At what pressure does the lattice parameter b of LaAu (Cmcm) reach 11.4383 Å, to within 0.0040 Å? We answer this with SevenNet-l3i5 calculations in SevenNet. Calculations are available only at 0, 0.5, 1 and 2 GPa, so the answer has to be one of these settings.

The first run, at 0 GPa, gives 11.5170 Å.

Because pressure usually shortens the lattice parameters and the current value is too high, the search moves to 1 GPa. The result there is 11.4736 Å.

A linear estimate based on the last two results gives about 1.81 GPa. The closest setting available is 2 GPa, and there the result is 11.4375 Å.

This lies within the tolerance, so 11.4383 Å counts as reached after three runs in total.